**Adjusting biaxial strain in the (100) plane to reach a target volume per atom in ZrHfTiSiO8 (P2)**

Goal: find the biaxial strain in the (100) plane at which the volume per atom of ZrHfTiSiO8 (P2) equals 12.211 Å³ to within 0.020 Å³. Method: MACE-MPA-0+D3(BJ) calculations in MACE 0.3.16. Runs can be done at -2, -1, 0, +1 and +2 %, and at no other setting.

The first setting tried is 0 %, which gives 12.115 Å³. At this point the result is too low. It is known that stretching a crystal usually gives it more volume. Applying this, the next setting is +1 %, and the run gives 12.214 Å³. This lies within the tolerance around the target, and the search is complete after two runs.